Among 11 crystals that contain zirconium, a crystal with a transverse speed of sound of 4.81 km/s, within 0.07 km/s, is sought. Calculations with PET-MAD-S 1.6 in UPET are carried out for one candidate after another.

For all candidates, the mean atomic mass is known beforehand. The values are listed below.

```
candidate	mean atomic mass (u)
ScZrN2 (R-3m)	41.05
ZrTaNb2N4 (P3m1)	64.25
ZrHfTi2N4 (R-3m)	52.68
Zr3Mo3C2N4 (P-3m1)	53.46
ZrHfN2 (P4/mmm)	74.43
ZrNbCN (P3m1)	52.54
ZrZn3 (Fm-3m)	71.84
Zr3Mo3C2N4 (P3m1)	53.46
Sc3ZrN4 (Pm-3m)	35.27
Zr4GeP7 (Pm)	54.53
Zr2Nb2Si3Ge (Pm)	65.64
```

Among crystals that contain zirconium, a higher mean atomic mass has mostly been found together with a lower transverse speed of sound in earlier results, and the selection was guided accordingly. The search begins with Zr3Mo3C2N4 (P-3m1), which gives 4.12 km/s. The last value lies below the target. Moving to a lower mean atomic mass, ScZrN2 (41.05 u) is calculated, and 5.20 km/s is obtained. The last value lies above the target. Moving to a higher mean atomic mass, ZrNbCN (52.54 u) is calculated, and 4.67 km/s is obtained. The search is concluded without a match. From the results obtained and the rule used to guide the search, the wanted crystal is expected to have a mean atomic mass between 41.05 u and 52.54 u, but none of the untried candidates falls within this interval. The closest value found was that of ZrNbCN, 4.67 km/s.